We seek the share of Sc replaced by Zr at which ScRuP (P-62m) attains a formation energy of −1.284 eV/atom, within 0.004 eV/atom, using LDA calculations in SIESTA. Calculations are, however, available only at 0, 33.3, 66.7 and 100 %, so the answer must be drawn from these settings alone.

At 0 %, the calculation yields −1.317 eV/atom. 66.7 % is taken next, because the first run, made at the outermost setting, returned a value that was too low and so left only one direction open. The value at 66.7 % is −1.251 eV/atom. On a linear estimate, the target should be met at approximately 33 %. The closest setting on offer is 33.3 %, and there the result is −1.282 eV/atom. This falls within the tolerance, and the search concludes after three runs.